This section searches 12 aluminium-doped crystals for a crystal with a substitution energy of 0.4 eV, to within 0.1 eV. Each candidate in turn is calculated in VASP with PBEsol.

Earlier calculations give the change in volume per atom of each candidate, as listed in the following table.

| candidate | crystal structure | defect | change in volume (%) |
|---|---|---|---|
| MnCr2O4 | spinel | Al-doped, cell of 28 atoms | -1.724 |
| V3Ge | Pm-3n | Al-doped, cell of 32 atoms | 0.383 |
| Sn3N4 | P6_3/m | Al-doped, cell of 28 atoms | -2.341 |
| BaRh2As2 | I4/mmm | Al-doped, cell of 25 atoms | 0.307 |
| ScTaFe2 | Heusler | Al-doped, cell of 32 atoms | 1.508 |
| Ni4As3Se5 | R3 | Al-doped, cell of 24 atoms | 2.716 |
| WSnO4 | P2_13 | Al-doped, cell of 24 atoms | -1.513 |
| HfSnS4 | Imma | Al-doped, cell of 24 atoms | -2.996 |
| Sn2PbC3 | P3m1 | Al-doped, cell of 24 atoms | -2.136 |
| Ga4AsN3 | P-43m | Al-doped, cell of 32 atoms | -0.378 |
| Cu2HgSnS4 | I-42m | Al-doped, cell of 32 atoms | -1.976 |
| MgHgS2 | R3m | Al-doped, +1.5% biaxial strain in the (0001) plane, cell of 28 atoms | -0.804 |

In the search that follows, one guide is the trend seen earlier for aluminium-doped crystals: where the change in volume per atom is larger, the substitution energy is mostly higher as well.

1. A first calculation, for Al-doped WSnO4, yields a substitution energy of -0.5 eV.
2. Being too low, the value points to a larger change in volume per atom. Accordingly, Al-doped BaRh2As2 (0.307 %) is calculated next, giving 0.4 eV.

Since this falls within the tolerance, the search is complete and this crystal is the answer.